We wish to determine the pressure that brings the lattice parameter c of SiGe2Sn (P3m1) to 6.8354 Å, to within 0.0090 Å. The calculations are made in GPAW 26.7.0 with PBE. The calculations can be carried out only at the following settings: 0, 1.5, 3 and 6 GPa.

We begin at 6 GPa and obtain 6.7155 Å. The value so far is too low. We know that pressure usually shortens the lattice parameters, so the next setting to try is 1.5 GPa. It gives 6.8375 Å. The result meets the target of 6.8354 Å within the tolerance, and no further runs are needed.